Using LDA in SIESTA 5.4.2, I calculate the mean nearest-neighbour distance of 12 crystals that contain sulfur one at a time until one reaches 2.5685 Å within 0.0200 Å.

The candidates and their known mean atomic mass are as follows.

<table>
<tr><th>candidate</th><th>structure</th><th>mean atomic mass (u)</th></tr>
<tr><td>PbSO3</td><td>P2_1/m</td><td>57.5</td></tr>
<tr><td>WMo2S6</td><td>Cm</td><td>63.1</td></tr>
<tr><td>Mo3SnS8</td><td>Imm2</td><td>55.3</td></tr>
<tr><td>CdHgSeS</td><td>Ima2</td><td>106.0</td></tr>
<tr><td>Zn3Cd2Se2S3</td><td>R3m</td><td>67.5</td></tr>
<tr><td>Sn2Pb2Se3S</td><td>Pm</td><td>115.1</td></tr>
<tr><td>HfSn2S6</td><td>P-3m1</td><td>67.6</td></tr>
<tr><td>NiS</td><td>rock salt</td><td>45.4</td></tr>
<tr><td>Cu3SeS2</td><td>P-6m2</td><td>55.6</td></tr>
<tr><td>NbWTe2S2</td><td>P3m1</td><td>99.3</td></tr>
<tr><td>TiSnS4</td><td>P-3m1</td><td>49.1</td></tr>
<tr><td>AgBiSCl2</td><td>Cmcm</td><td>84.0</td></tr>
</table>

The choice follows what earlier results show for crystals that contain sulfur, namely that the mean nearest-neighbour distance tends to rise with the mean atomic mass. My first run is for Mo3SnS8, and the result is 2.4146 Å. Below the target. A crystal with a higher mean atomic mass comes next, HfSn2S6 with 67.6 u, giving 2.5586 Å. The result lies within the tolerance, so this crystal is the one sought.